Which isotropic strain gives the wanted volume per atom for MgS (rock salt)

The volume per atom of MgS (rock salt) should come to 17.94 Å³, within 0.10 Å³. The question is which isotropic strain achieves this. Runs with PBE in the unnamed code are used to find out. The search is limited to -1.5, 0, +2 and +2.5 %. Runs cannot be made at any other setting.

A first calculation at +2.5 % gives 19.25 Å³.
So far the result is too high. Since a stretched lattice has more volume per atom, the search moves to 0 %. That run gives 17.88 Å³.
This lies within the tolerance. The search took two runs.
By interpolation, the setting for exactly 17.94 Å³ is about +0.109 %.